Goal: find the share of Mg replaced by Ca at which MgCl2 (CdI2 type) has a lattice parameter a of 3.95 Å, give or take 0.02 Å. Method: r2SCAN+rVV10 in the unnamed plane-wave code. For this check, the available settings are 0, 25, 50, 75 and 100 %, so the answer has to come from one of those.

Run 1 at 50 % comes out at 3.85 Å.

Below target. To see which way to go, the next run is at 100 %, with 4.07 Å.

The last two runs, joined by a straight line, hit the target at roughly 73 %. 75 % is the nearest setting I can use, and it gives 3.96 Å.

This one is inside the tolerance, and the search ends with three runs.